Finding the share of Ni replaced by Cu that sets the lattice parameter a of Ni (fcc)

This search finds the share of Ni replaced by Cu for which the lattice parameter a of Ni (fcc) equals 3.632 Å within 0.006 Å. Calculations: PBE, VASP. The search is limited to 0, 25, 75 and 100 %. Runs at other settings are not possible.

The first run, at 75 %, gives 3.599 Å. Below target. With only one run the direction is unclear, so we test 25 %, which gives 3.543 Å.

Wrong direction. We switch to the other side, at 100 %, and obtain 3.634 Å. That matches 3.632 Å within the tolerance, and the search is done.